WSe2 (P6_3/mmc): adjusting shear strain between [1-100] and [11-20] to reach a given extinction coefficient at 589 nm

The task in this entry is to find the shear strain between [1-100] and [11-20] at which the extinction coefficient at 589 nm of WSe2 (P6_3/mmc) comes to 0.491, with a tolerance of 0.004. I use r2SCAN+rVV10 (shifted to the DD-RSH-CAM gap) in VASP. For this question I am restricted to runs at 0, +1.12, +2.25 and +3.38 %.

Beginning with 0 %, I get 0.412. The first run used a setting at one end of the available range, and its result was too low. Only the settings on one side of it are left, so I run +1.12 % next. It gives 0.433.

Drawing a straight line through the two latest results, I expect the target at roughly +4.2 %. The nearest setting I can use is +3.38 %. It gives 0.492. The result 0.492 at +3.38 % lies close enough to 0.491, and I stop here, having made three runs.